# Finding the strain along [010] under uniaxial stress that gives Al2Ru (Fddd) a chosen density

At which strain along [010] under uniaxial stress does the density of Al2Ru (Fddd) come to 6.245 g/cm³, within 0.006 g/cm³? We answer this with MACE-MPA-0 calculations in MACE. We can run the calculation at -1.5, -0.75, 0, +0.75 and +1.5 %, and at no other setting.

The search begins at 0 %. This gives 6.205 g/cm³.

The value so far is too low. We know that stretching a crystal usually lowers its density. The next setting is therefore -0.75 %. It gives 6.233 g/cm³.

The value moved toward the target but fell short of it. We go further, to -1.5 %. The result is 6.261 g/cm³.

The settings -1.5 % and -0.75 % are neighbours. The target 6.245 g/cm³ lies between their results. Neither result is within the tolerance. The closest is -0.75 %, with 6.233 g/cm³. A straight line between the two results reaches the target at about -1.07 %.